We determine the biaxial strain in the (010) plane at which the minimum direct gap of Ba2ScNbO6 (Amm2) reaches 1.370 eV within 0.050 eV, using PBEsol calculations in VASP. Calculations are available only at the following settings: -4.5, -3, -1.5 and 0 %.

Starting at 0 %, the calculation returns 1.493 eV. An extreme setting was tried first. Its result was too high, which leaves only the settings on one side of it. Of these, -1.5 % is run next and gives 1.267 eV. No setting meets the tolerance. The target of 1.370 eV lies between the results for -1.5 % and 0 %, which are neighbouring settings, but neither result is close enough. The closest is -1.5 %, at 1.267 eV. Linear interpolation between the two places the target at about -0.8 %.